# A target isotopically pure lattice thermal conductivity at 300 K among crystals of space group R3m that contain phosphorus

An isotopically pure lattice thermal conductivity at 300 K of 17.21 W/(m K), within 1.00 W/(m K), is sought among 11 crystals of space group R3m that contain phosphorus. Candidates are calculated one after another with PBEsol in VASP.

For each candidate, the Debye temperature was calculated earlier. These values appear below.

```
candidate    elastic Debye temperature (K)
AlInP2                              374.73
Al5As3P2                            428.66
In5As3P2                            256.88
Ga5Sb3P2                            300.76
AlGa4P5                             447.88
Al4As3P                             408.97
Al4Sb3P                             312.35
Al3Ga2As3P2                         398.57
Al4AsP3                             483.63
Al3B2As3P2                          485.12
AlGa2In2P5                          372.99
```

For crystals of space group R3m that contain phosphorus, earlier results link a higher Debye temperature with a higher isotopically pure lattice thermal conductivity at 300 K in most cases. The choice of the next candidate followed this rule.

The search starts with Al5As3P2. The result is 41.17 W/(m K). This is too high. A crystal with a lower Debye temperature is next. This is Ga5Sb3P2, with a Debye temperature of 300.76 K. It gives 15.24 W/(m K). By a linear estimate, the target lies at a Debye temperature of about 310.48 K. The nearest candidate left is Al4Sb3P (312.35 K). It gives 19.79 W/(m K). Of the values computed in three runs, the one for Ga5Sb3P2 (15.24 W/(m K)) came closest. By those results and the search rule, the wanted crystal should have a Debye temperature between 300.76 K and 312.35 K. No untried candidate falls there, so the search ends without a result.